Searching crystals that contain oxygen for a wanted density

Our aim was to find a candidate among 11 crystals that contain oxygen with a density within 0.100 g/cm³ of 6.720 g/cm³. The calculations were done one crystal at a time in GPAW 26.7.0 with LDA.

To guide the search, the table shows the known mean atomic mass of each candidate.

\begin{tabular}{lrr}
\hline
candidate & structure & mean atomic mass (u) \\
\hline
Si3SnO8 & Pmmm & 27.58 \\
LaAlO3 & cubic perovskite & 42.78 \\
NiO2 & P6\_3/mmc & 30.23 \\
AlCuO2 & R-3m & 30.63 \\
Ca3PbO & Pm-3m & 68.69 \\
ZrSiGe2O8 & Cmm2 & 32.71 \\
HfSiO & P4/nmm & 74.19 \\
MgZnSi2O6 & R3 & 24.18 \\
LuGaO3 & R3m & 58.54 \\
GaBiSO6 & P312 & 45.20 \\
HfSiO4 & I4\_1md & 45.10 \\
\hline
\end{tabular}

Earlier results for crystals that contain oxygen show that those with a higher mean atomic mass mostly have a higher density. We used this to guide which candidate to try.

1. We started with HfSiO, which gives 9.889 g/cm³.
2. The value is above the target, so we picked LaAlO3, which has a lower mean atomic mass (42.78 u). Its result is 6.752 g/cm³.

This meets the target: LaAlO3 gives 6.752 g/cm³, which is close enough to 6.720 g/cm³. We needed two runs in total.